# Matching a target Young's modulus among crystals that contain indium

The task is to find, among 10 crystals that contain indium, one with a Young's modulus of 206.0 GPa ± 7.0 GPa. Candidates are calculated one by one with SevenNet-l3i5 in SevenNet 0.13.0.

The formation energy of each candidate is known from earlier calculations. The table lists it.

```
candidate	structure	formation energy (eV/atom)
YScIn2N4	P1	-0.771
Sc3In5N8	P222	-0.571
Lu3Al4InO12	R3	-3.050
Al3InO6	R3	-2.596
Ga3InCu4O8	P-3m1	-1.251
ScInSiGeO7	P1	-2.387
In2Ni6BiSb	Pmm2	-0.042
Sc2AlInO6	R3	-2.852
InNi2Bi	Pmn2_1	-0.025
MgInHC	P4/mmm	0.525
```

In crystals that contain indium, formation energy and Young's modulus mostly move in opposite directions, according to earlier results. So a higher formation energy points to a lower Young's modulus. This guides the choice.

The search starts with InNi2Bi. The result is 68.2 GPa.

That is too low. The next candidate has a lower formation energy. It is ScInSiGeO7, at -2.387 eV/atom, and it gives 143.1 GPa.

Since this falls short of the target, the search moves to a lower formation energy. Lu3Al4InO12 has -3.050 eV/atom and gives 231.0 GPa.

A linear estimate from the last two results gives a formation energy of about -2.861 eV/atom. The nearest remaining candidate is Sc2AlInO6, with -2.852 eV/atom. Its result is 208.3 GPa.

This crystal meets the target of 206.0 GPa. The search stops here.